The band gap of AlIn3O6 (R3) as a function of biaxial strain in the (0001) plane

We ask at which biaxial strain in the (0001) plane the band gap of AlIn3O6 (R3) reaches 1.44 eV, within 0.02 eV. PBE calculations in VASP answer this. Calculations are available only at -1.2, 0, +1.2 and +2.4 %.

A first run at +2.4 % yields 1.29 eV. The search began at an end of the available settings. That result falls short of the target. The next candidate is +1.2 %, on the only side left. It yields 1.44 eV. The tolerance is met, and the search ends here.